**Progress report: strain along [010] under uniaxial stress and the volume per atom of TaNbP2 (Pmm2)**

My target is a volume per atom of 15.45 Å³ for TaNbP2 (Pmm2), with a tolerance of 0.01 Å³. I vary the strain along [010] under uniaxial stress and calculate each setting with PBEsol in VASP. I have set up calculations at -2, -1, 0, +1 and +2 % only. Settings between these values are not possible.

My first calculation was at +2 %. The result is 15.61 Å³.

The value so far was too high. Since stretching a crystal usually gives it more volume, I moved to +1 %, on the side this points to, and obtained 15.55 Å³.

The linear estimate from the last two runs is about -0.7 %. At -1 %, the nearest setting I can use, the result is 15.44 Å³.

This result lies within the tolerance, and I ended the search at this point.